I look among 9 crystals that contain zinc for one with a c/a ratio of 1.96 within 0.02, calculating each candidate in turn with r2SCAN in the unnamed code. Each candidate's mean atomic mass is known beforehand and appears below.

| candidate | structure | mean atomic mass (u) |
|---|---|---|
| ZnO | wurtzite | 41 |
| ZnSnP2 | chalcopyrite | 62 |
| ZnS | wurtzite | 49 |
| ZnSiP2 | chalcopyrite | 39 |
| Cu2ZnSnS4 | I-4 | 55 |
| ZnGeP2 | chalcopyrite | 50 |
| Sr2ZnMoO6 | I4/m | 43 |
| Cu2ZnSnSe4 | I-4 | 78 |
| InGaZnO4 | R3m | 45 |

In earlier results for crystals that contain zinc, the c/a ratio mostly rises with the mean atomic mass, so a higher mean atomic mass points to a larger c/a ratio. I picked candidates on that basis. For ZnSnP2, the first candidate, I get 2.00. Too high, so next comes Cu2ZnSnS4 with a lower mean atomic mass of 55 u, giving 2.00. Since the value is above the target, I choose ZnGeP2, whose mean atomic mass is lower at 50 u. Its result is 1.97. It matches the target of 1.96, so the search ends with this crystal.